The question is which of 12 crystals that contain hafnium has an effective electron mass of 0.20 mₑ, within 0.04 mₑ. To answer it, the effective electron mass is calculated with PBE in VASP 6.6.1, one candidate after the other. Earlier calculations give the band gap for every candidate, as shown in the table.

| candidate | band gap (eV) |
|---|---|
| HfSnO4 (P-42_1m) | 2.37 |
| Ca2HfSnO6 (Amm2) | 3.06 |
| HfSn3O8 (R-3m) | 1.89 |
| Sr2ZrHfO6 (P2_1/c) | 3.84 |
| HfGeO4 (I4_1md) | 1.78 |
| HfAl2PbO6 (R32) | 2.41 |
| BaHfSnPbO6 (I-4) | 3.31 |
| HfSiGe4N8 (C2/m) | 0.89 |
| NaLaZrHfO6 (I-4) | 3.80 |
| Hf4Ti2SiGeO16 (Pmmm) | 1.49 |
| ScHf2TaO8 (I-4) | 3.69 |
| Zr2HfSiO8 (Cmmm) | 2.47 |

Among crystals that contain hafnium, a larger band gap mostly goes with a larger effective electron mass, according to earlier results. The search uses this to choose the next candidate.

The first candidate is Sr2ZrHfO6, and its effective electron mass comes out as 0.69 mₑ. To bring the value down, the search moves to a smaller band gap. With 3.06 eV, Ca2HfSnO6 is chosen, and it gives 0.37 mₑ. A linear estimate based on the last two results points to a band gap of about 2.65 eV, and Zr2HfSiO8, the nearest remaining candidate at 2.47 eV, yields 0.78 mₑ. Against expectation, Zr2HfSiO8 gives a value further from the target, so the band gap is only part of the picture. The search continues. To bring the value down, the search moves to a smaller band gap. With 1.49 eV, Hf4Ti2SiGeO16 is chosen, and it gives 1.16 mₑ. The rule of thumb did not hold for Hf4Ti2SiGeO16, whose result lies further from the target. The band gap alone does not decide the outcome, and the search continues. To bring the value down, the search moves to a smaller band gap. With 0.89 eV, HfSiGe4N8 is chosen, and it gives 0.19 mₑ. That matches the target of 0.20 mₑ, so this is the crystal that was sought.